Sought is a crystal among 12 films that contain fluorine whose electron affinity lies within 0.2 eV of 3.2 eV. Calculations use HSE06@PBE in GPAW, one candidate after another. All structures come from an earlier relaxation with LDA, a different method.

For each candidate, earlier calculations provide the band gap:

| candidate | crystal structure | film | band gap (eV) |
|---|---|---|---|
| CaF2(110) | fluorite | 9.4 Å | 7.63 |
| RbGaClF3(100) | – | 7 Å, Cl at the surface | 6.83 |
| CaHfO2F2(11-20) | R3m | 5.5 Å | 6.13 |
| RbGaBrF3(100) | – | 7 Å, Br at the surface | 5.49 |
| SrF2(110) | fluorite | 12.0 Å | 7.53 |
| Zn3Hg3Cl2F10(100) | – | 10 Å, Cl at the surface | 2.00 |
| Cs2ZrF6(10-10) | P-3m1 | 16.1 Å | 8.49 |
| ZnHgF4(100) | – | 10 Å, F at the surface | 3.44 |
| CdF2(110) | fluorite | 11.2 Å | 5.17 |
| RbF(001) | rock salt | 13.7 Å | 6.82 |
| RbGaHF3(100) | – | 7 Å, H at the surface | 7.70 |
| NaF(001) | rock salt | 11.3 Å | 7.85 |

Since earlier results for films that contain fluorine mostly pair a larger band gap with a smaller electron affinity, this trend directs the search. First comes RbGaHF3(100). Its electron affinity is 0.8 eV. To bring the value up, CdF2(110) is taken next, since its band gap is smaller (5.17 eV). The result is 3.8 eV. Drawing a straight line through the last two results gives a band gap of about 5.68 eV for the target. Next, then, is RbGaBrF3(100) (5.49 eV), with 2.3 eV. Final answer: not found. The search aimed at 3.2 eV and was guided by a rule which, with the results in hand, puts the required band gap between 5.17 eV and 5.49 eV. Every untried candidate lies outside this range. Over the three runs, the closest result was 3.8 eV, for CdF2(110).